### Finding the strain along [11-20] under uniaxial stress that gives AlGaIn2P4 (R3m) the wanted density

For AlGaIn2P4 (R3m), we search for the strain along [11-20] under uniaxial stress that gives a density of 4.02 g/cm³ within 0.01 g/cm³, calculating each setting with PBE in VASP. Keep in mind that calculations are available only at -2.4, -1.2, 0, +1.2 and +2.4 %, so the answer has to be one of these settings.

Starting at 0 %, we find 3.97 g/cm³. So far the result is too low. Recall that stretching a crystal usually lowers its density. Following that, we try -2.4 % next and obtain 4.02 g/cm³. This is within the tolerance, so the search stops here.